Among 11 crystals that contain yttrium, which one reaches a band gap of 5.72 eV within 0.20 eV? HSE06@PBE calculations in GPAW 26.7.0 test one candidate at a time. The crystal structures were relaxed with r2SCAN beforehand. Known values of the mean atomic mass for all candidates:

```
candidate          mean atomic mass (u)
YNbO4 (P-4m2)                        41
CaY4CdSe8 (F-43m)                    81
YAlAs2 (P3m1)                        66
Y2Hf2O7 (C2/m)                       59
LaYO3 (R-3c)                         55
YAuO2 (P6_3/mmc)                     79
LaYAl2O6 (R3)                        38
LuYSiGeO7 (P1)                       43
YCl3 (P6_3/m)                        49
YGaO3 (Pnma)                         41
YAlO3 (Imma)                         33
```

Earlier results for crystals that contain yttrium show that those with a higher mean atomic mass mostly have a smaller band gap. This guides the choice among the candidates.

1. The first candidate is YAlO3, with a band gap of 6.24 eV.
2. This is too high, so the next candidate has a higher mean atomic mass: LaYAl2O6, at 38 u. It gives 5.82 eV.

This is the crystal that was looked for, and the search stops here.